Tuning the work function of TaS2 (single layer) by share of Ta replaced by W

The target is a work function of 6.05 eV for TaS2 (single layer), with a tolerance of 0.01 eV. We vary the share of Ta replaced by W and compute each setting with PBEsol in CP2K. A relaxation with PBE precedes these calculations and fixes the structures. We restrict the calculations to the settings 0, 25, 50 and 75 %, since the setup admits no others.

Starting at 75 %, we find 5.82 eV. The first run uses the outermost setting and returns a value that is too low, so every remaining candidate lies on one side of it. The next run uses 50 % and gives 5.92 eV. A straight line through the last two runs reaches the target at about 17 %. The nearest available setting is 25 %, and it gives 6.05 eV. The value falls within the tolerance. We stop the search.